### Screening crystals of space group P-3m1 by maximum zone-centre phonon frequency without LO shift

Among 9 crystals of space group P-3m1, we looked for one with a maximum zone-centre phonon frequency without LO shift of 701.7 cm⁻¹, allowing 20.0 cm⁻¹, and evaluated the candidates one by one with PET-OMat-S+D3(BJ) in UPET.

Below, each candidate is shown with its known mean atomic mass.

```
candidate,mean atomic mass (u)
GaInSe2,85.62
Ga2TeSe,86.50
HfTiS4,59.10
Y2SeS2,64.18
Hf5Se2S8,87.12
ZrSn3Se8,89.93
Mg2SiO4,20.10
GaInTe2,109.94
GaInS2,62.17
```

In earlier results for crystals of space group P-3m1, the maximum zone-centre phonon frequency without LO shift was mostly lower where the mean atomic mass was higher. The search uses this as a guide.

The search began with Y2SeS2, with a result of 304.6 cm⁻¹. Since the result is too low, we chose Mg2SiO4, whose mean atomic mass is lower at 20.10 u, and obtained 963.7 cm⁻¹. The result exceeds the target, so the next choice was HfTiS4, with its higher mean atomic mass of 59.10 u. It gives 356.4 cm⁻¹. Taken together, the results so far and the rule guiding the search place the wanted crystal at a mean atomic mass between 20.10 u and 59.10 u, but none of the remaining untried candidates falls in that range. The closest result was that of Mg2SiO4, at 963.7 cm⁻¹, so the search ends here after three runs without a match.